This section traces a search for the pressure at which the minimum direct gap of Y2InN3 (P-3m1) equals 1.894 eV, within 0.004 eV, based on PBEsol calculations performed in VASP 6.6.1. No settings other than 0, 5, 10 and 15 GPa were considered in the runs.

The first run, at 0 GPa, gives 1.919 eV. With the extreme setting already giving too high a value, the search can only proceed in one direction. The next run therefore uses 5 GPa, and the value it gives is 1.894 eV. That result is close enough to the target, so no further runs are needed. In total the search took two runs.